At which strain along [110] under uniaxial stress does the maximum zone-centre phonon frequency without LO shift of SiO2 (rutile) equal 958 cm⁻¹, within 2 cm⁻¹? r2SCAN calculations in the unnamed code are used to answer this. Runs are available at -1.2, 0, +1.2 and +2.4 % and at no intermediate or further settings.

A first run at −1.2 % results in 972 cm⁻¹.

With the first run at the edge of the range giving too high a value, the search could only move in one direction. +1.2 % was therefore used next and gave 946 cm⁻¹.

Drawing a straight line through the last two points puts the target near +0.1 %. The run at 0 %, the nearest available setting, gives 957 cm⁻¹.

This meets the target within the tolerance. The search stops here, with three runs made in total.

The following table gives every run described above, in the order performed.

```
strain (%)	max. phonon at Γ, no LO shift (cm⁻¹)
-1.2	972
1.2	946
0	957
```